For HfTiO4 (C2/m), we need the biaxial strain in the (001) plane at which its density comes to 5.7 g/cm³ within 0.1 g/cm³. We find it with PBEsol runs in the unnamed plane-wave code. We can run at 0, +1.5, +3 and +4.5 % only.

A first run at 0 % returns 6.1 g/cm³. The value so far is too high. Since stretching a crystal usually lowers its density, the next run uses +3 %, which gives 5.9 g/cm³.

Going further in the same direction, +4.5 % returns 5.7 g/cm³. This lies within the tolerance of the target, so the search ends after three runs.